The question here concerns MoN (P6_3/mmc): for what biaxial strain in the (10-10) plane is its volume per atom equal to 10.005 Å³, within 0.020 Å³? I address it with PET-OMat-S, as implemented in UPET 0.3.1. Calculations are available only at the following settings: -1.6, -0.8, 0, +0.8 and +1.6 %.

The run at 0 %, with which I began, gives 10.094 Å³.

The search has so far produced a value that is too high. As stretching a crystal usually gives it more volume, the setting to try next is -1.6 %. Its result is 9.899 Å³.

From the last two runs, a linear estimate puts the target at roughly -0.73 %. At -0.8 %, the nearest available setting, the result is 9.996 Å³.

The result falls within the tolerance, and three runs were enough to reach it.